### Adjusting biaxial strain in the (10-10) plane to reach a chosen density in SiC (P3m1)

Question: at which biaxial strain in the (10-10) plane does the density of SiC (P3m1) reach 3.221 g/cm³, within 0.010 g/cm³? Calculations with MACE-MPA-0 in MACE 0.3.16 are used to find out. Calculations are limited to -3, -1.5, 0, +1.5 and +3 %.

At +1.5 % the result is 3.079 g/cm³. So far the value is too low. Known from physics: stretching a crystal usually lowers its density. Next run uses -1.5 % and gives 3.226 g/cm³.

That is within the tolerance of the target, so the search stops here. By interpolation, the 3.221 g/cm³ mark falls near -1.40 %.